To find which of 11 point defects in crystals that contain arsenic has a change in volume per atom within 0.1 % of 1.2 %, I calculated the candidates in turn with MACE-MPA-0, using MACE 0.3.16. Earlier calculations give the distance to the site's neighbours for each candidate, as follows:

```
candidate,crystal structure,defect,mean distance to neighbours (Å)
Al2InAs3,C222,"P-doped, cell of 24 atoms",2.448
CdGeAs2,I-42d,"Zn-doped, cell of 40 atoms",2.522
Cu6As2P3Br3,R3,"Pb-doped, cell of 28 atoms",3.115
AlIn3AsP3,P3m1,16.7% Si,2.544
GaIn2AsP2,P3m1,"Ge-doped, cell of 24 atoms",2.528
K3Ag3As2,R-3m,"Si-doped, cell of 32 atoms",2.512
Nb2AsP,Imm2,"C-doped, cell of 36 atoms",2.425
AlGa3Sb2As2,P-4m2,"Zn-doped, cell of 32 atoms",2.634
GaInAs2,R3m,"Pb-doped, cell of 28 atoms",2.749
SrCu2As2,P-3m1,8.33% S,2.512
NbAs,I4_1md,"Ti-doped, cell of 36 atoms",2.601
```

For point defects in crystals that contain arsenic, previous results suggest that a larger distance to the site's neighbours tends to mean a larger change in volume per atom, and I picked candidates accordingly. The first crystal I calculated was Zn-doped CdGeAs2, which gave -1.1 %. As the last result was too low, the search moved to a larger distance to the site's neighbours and took Pb-doped GaInAs2 (2.749 Å), giving 1.1 %. So this one fits, and I did not need to look further.